## Control of strain normal to the plane in Si2Ge (C2/m) by biaxial strain in the (001) plane

At which biaxial strain in the (001) plane does the strain normal to the plane of Si2Ge (C2/m) come to 1.20 %, within 0.20 %? Calculations with Tersoff, performed in LAMMPS, are used to answer this. Only the following settings can be evaluated: -3, -1.5, +1.5 and +3 %.

The search begins at +1.5 %, which gives -1.10 %. The value so far is too low. Since a crystal that is stretched in a plane usually gets thinner across it, the next run uses -3 %, which gives 2.32 %.

A linear estimate from the last two runs places the target near -1.5 %. The run is therefore made at -1.5 %, the closest available setting, and gives 1.13 %. The result is close enough to the target, and the search stops after three runs.